Calculations in CP2K 2026.2 with PBEsol are used here. They should find the strain along [111] under uniaxial stress at which Si3SnC4 (P-43m) reaches a transverse strain of -0.085 %, within 0.020 %. The choice of settings is fixed. Calculations can be done at -1.6, -0.8, +0.8 and +1.6 %, and at no other values.

The first run, at -1.6 %, gives 0.206 %.

We know that a crystal that is stretched in one direction usually shrinks across it. The current value is too high. This points to +0.8 % as the next setting. The result is -0.094 %.

Close enough. The target of -0.085 % is reached, and the search ends after two runs.